## Target mean nearest-neighbour distance for GaAs (zinc blende): scan of biaxial strain in the (110) plane

The mean nearest-neighbour distance of GaAs (zinc blende) is to reach 2.460 Å within 0.002 Å. The biaxial strain in the (110) plane needed is found by calculations with r2SCAN in VASP. Calculations can be run at -1, 0, +1 and +2 % and at no other settings.

At 0 % the value is 2.454 Å. The result is too low, and stretching a crystal usually moves its atoms apart. The search therefore continues with +2 %, giving 2.467 Å.

By a straight line through the last two runs, the target lies at about +0.9 %. Run at +1 %, the nearest available: 2.460 Å. The search is complete after three runs, as this result lies within tolerance.